We look for a formation energy of -2.54 eV/atom, within 0.10 eV/atom, among 13 crystals of three elements. The candidates are calculated one after the other with PBEsol, run in Quantum ESPRESSO. The mean nearest-neighbour distance of each candidate has been calculated before. These results are collected below.

| candidate | structure | mean nearest-neighbour distance (Å) |
|---|---|---|
| LiNbO3 | P4mm | 1.92 |
| Si2Ge3Sn | Imm2 | 2.43 |
| Al4Bi3As | P-4m2 | 2.66 |
| GaTlSb2 | P4/mmm | 3.21 |
| ZrSiO4 | Pmmm | 1.90 |
| Ca4TeSe3 | Pm-3m | 2.99 |
| V2MnNi | P4/mmm | 2.46 |
| Al3Sb2As | P3m1 | 2.57 |
| Li3FeN2 | Ibam | 1.97 |
| Ti3AlN4 | Pm-3m | 2.09 |
| MgCdS2 | I-42d | 2.46 |
| Na3LiH4 | Pm-3m | 2.32 |
| TiNbAl2 | Heusler | 2.75 |

We can make use of earlier results for crystals of three elements. In those, the mean nearest-neighbour distance and the formation energy mostly rise together, so a larger mean nearest-neighbour distance points to a higher formation energy.

1. We start the search with Ca4TeSe3 and obtain -1.91 eV/atom.
2. Too high. To bring the value down, we move to a smaller mean nearest-neighbour distance. The next candidate is TiNbAl2 with 2.75 Å, and it gives -0.15 eV/atom.
3. For TiNbAl2 the value went the wrong way, although the rule of thumb said otherwise. The mean nearest-neighbour distance alone does not decide the outcome, and we continue. We are above the target, so the next crystal should have a smaller mean nearest-neighbour distance. ZrSiO4 fits, with 1.90 Å, and gives -2.83 eV/atom.
4. Following the straight line through the last two results leads to a mean nearest-neighbour distance near 1.99 Å. The best match left is Li3FeN2, at 1.97 Å. Its value is -0.50 eV/atom.
5. The value is above the target. We therefore choose LiNbO3, which has a smaller mean nearest-neighbour distance of 1.92 Å, and obtain -2.58 eV/atom.

That value is near enough to the target, and we stop here with this crystal.